# The Young's modulus of crystals of three elements and the search for a target value

Among 14 crystals of three elements, a crystal with a Young's modulus of 41 GPa is sought, with a tolerance of 9 GPa. Each candidate is calculated in turn, using SevenNet-0 in SevenNet. Earlier calculations give the volume per atom of every candidate. These values are collected in the table below.

```
candidate  structure  volume per atom (Å³)
Ge3Sn3N8         P-6                 14.91
VMnBi2         P-3m1                 23.02
HfTi2C3         Immm                 11.07
TaCo6Ge6      P6/mmm                 13.06
InBN2          P-4m2                 10.32
Ni2PdPt         Pmmm                 13.34
Zr3HfN4         Cmmm                 12.15
In7As6P          R3m                 29.11
Ba4SrO5       I4/mmm                 21.25
Al2CuIr         P3m1                 14.41
Al2GaAs3        P3m1                 23.59
AlCuAg          P3m1                 15.19
MoSiGe          Cmcm                 14.57
In8Cu5Au3      P-3m1                 20.63
```

Earlier results for crystals of three elements point to a relation between volume per atom and Young's modulus. A larger volume per atom mostly comes with a lower Young's modulus. The search is guided by this relation. Beginning with HfTi2C3, the calculated Young's modulus is 353 GPa. Since the result is too high, In7As6P is chosen next for its larger volume per atom of 29.11 Å³. It yields 46 GPa. This value is within the tolerance. The search thus ends after two runs with this crystal.